The pressure is sought at which the minimum direct gap of H3C8NOF2 (P2_1/c) comes to 1.891 eV, to within 0.004 eV. Runs use HISS with the unnamed plane-wave code. The crystal structures were relaxed beforehand with r2SCAN+D3(BJ). The entries for this crystal cover 0, 2, 4 and 6 GPa and no other settings.

Starting at 2 GPa, the run gives 1.909 eV.

Since the result exceeds the target and a single run cannot show the direction, 0 GPa is tried next. The result is 1.917 eV.

By linear estimate from the last two runs, the target lies near 6.5 GPa. The run at 6 GPa, the closest setting available, gives 1.828 eV.

Runs at 2 GPa and 6 GPa bracket the target. A run at 4 GPa gives 1.893 eV.

This is within the tolerance of the target, and the search ends after four runs.

Interpolating between runs gives about 4.06 GPa for exactly 1.891 eV.

Below is a list of all runs, in the order in which they were made.

| pressure (GPa) | minimum direct gap (eV) |
|---|---|
| 2 | 1.909 |
| 0 | 1.917 |
| 6 | 1.828 |
| 4 | 1.893 |